Using LDA in VASP 6.6.1, we search for the thickness of a film with (11-20) faces at which the ionisation energy of SrCdSnH2 (P3m1) equals 4.527 eV, give or take 0.010 eV. Note for reference: the atomic positions and cells were relaxed with PBEsol before these calculations were run. Calculations are available only at 7.1, 9.5, 11.9 and 14.2 Å, so the answer has to be one of these settings.

The search opens with a run at 11.9 Å, which gives 4.479 eV. We are below the target, but one result is not enough to fix the direction. A run at 14.2 Å gives 4.338 eV. That moved us away from the target, so we go to the other side, to 9.5 Å, and obtain 4.532 eV. That is close enough to 4.527 eV, and the search stops after three runs.